Using PBE in VASP 6.6.1, we look for the biaxial strain in the (100) plane that brings the minimum direct gap of ScAlGa2O6 (Cm) to 2.893 eV, within 0.010 eV. Keep in mind, though, that runs are possible at -1.5, -0.75, 0, +0.75 and +1.5 % and nowhere in between.

Our opening run at 0 % yields 2.770 eV. That's below the target. Since one run can't tell us the direction, we add a run at +0.75 %, which gives 2.712 eV. Following a straight line through the last two results lands us near −1.59 %. Running at the closest setting, −1.5 %, we get 2.886 eV. That is within the tolerance of the target, so the search stops here.

Putting it all in one place, the table shows the runs from above in the same order as they were carried out.

```
strain (%)  minimum direct gap (eV)
0                             2.770
0.75                          2.712
−1.5                          2.886
```